For Mg2Zn3CdO6 (Pmmm), we search for the biaxial strain in the (001) plane that brings the density to 5.98 g/cm³, within 0.01 g/cm³. Each run uses PET-OMat-S in UPET. The available runs use -1.6, -0.8, 0, +0.8 and +1.6 %, and nothing lies in between.

We start at +1.6 % and obtain 5.74 g/cm³. The current result is too low. Since stretching a crystal usually lowers its density, the next run moves to +0.8 %, which gives 5.80 g/cm³. Drawing a straight line through the last two results, we expect the target at about −1.60 %. The closest setting we can use is −1.6 %, which yields 5.98 g/cm³. The result falls within the tolerance, which completes the search.

We now gather the runs described so far into one table, keeping the order in which they are carried out.

```
strain (%)  density (g/cm³)
1.6                    5.74
0.8                    5.80
−1.6                   5.98
```